## Searching among crystals of three elements for a given density

Which of 15 crystals of three elements has a density of 6.200 g/cm³, to within 0.300 g/cm³? We calculate the density with PBEsol in SIESTA 5.4.2, one candidate at a time. Each candidate's mean atomic mass is already available. The table below collects these values.

```
candidate     structure  mean atomic mass (u)
VRh2Sn           I4/mmm                  93.9
YNiBi      half-Heusler                 118.9
ZrMoN2           P4/mmm                  53.8
ScCuS2             P3m1                  43.2
Ta3NbO10           Pmm2                  56.8
BaNi2As2           C2/m                  80.9
CaAu2Si2         I4/mmm                  98.0
Si3Ge3N8             Pm                  29.6
TaNbN            P4/nmm                  96.0
GaIn3Se4          I-42m                  91.3
YPbS2            P4/mmm                  90.1
Ca3SeS2           P-6m2                  43.9
Sc3In2N5           Immm                  43.5
W2SiC             P-6m2                 101.9
Ti3TaC2        P6_3/mmc                  58.1
```

Among crystals of three elements, a higher mean atomic mass has mostly gone together with a higher density in earlier results, and this guides our choice.

The first candidate is Si3Ge3N8, and its density comes out as 4.253 g/cm³. The value lies below the target. Moving to a higher mean atomic mass, we calculate Sc3In2N5, whose mean atomic mass is 43.5 u, and get 6.071 g/cm³. This crystal meets the requirement, which completes the search.